# Finding the strain along [010] under uniaxial stress that gives AuPdSn8 (C222) the wanted volume per atom

At which strain along [010] under uniaxial stress does the volume per atom of AuPdSn8 (C222) come to 24.30 Å³, within 0.01 Å³? We answer this with PBEsol calculations in the unnamed code. Calculations are only available at the following settings: -1.6, -0.8, 0, +0.8 and +1.6 %.

The starting point is -1.6 %, with a result of 24.03 Å³. The value so far is too low. Since stretching a crystal usually gives it more volume, the next setting to try is -0.8 %, which gave 24.10 Å³. The linear estimate from the last two runs is about +1.49 %. The nearest setting we can use is +1.6 %, and it gives 24.30 Å³. That is inside the tolerance for a target of 24.30 Å³, so we stop after three runs.